# Pressure as a control parameter for the minimum direct gap of GaInSbP (P3m1)

The aim was to identify the pressure at which GaInSbP (P3m1) has a minimum direct gap of 0.86 eV, within 0.01 eV. To this end, HSE06+D3(BJ) calculations were carried out with VASP 6.6.1. All calculations were performed on geometries previously relaxed with PBEsol. Runs can be performed only at the settings 0, 1.5, 3 and 6 GPa, and no intermediate values are accessible.

A value of 0.68 eV resulted from the initial run at 0 GPa.

The first run was performed at an end of the range of settings and fell short of the target. The remaining candidates therefore lay on one side only, and the calculation was repeated with 3 GPa, giving 0.86 eV. The deviation from the target of 0.86 eV is smaller than the tolerance, and the search was stopped at this point.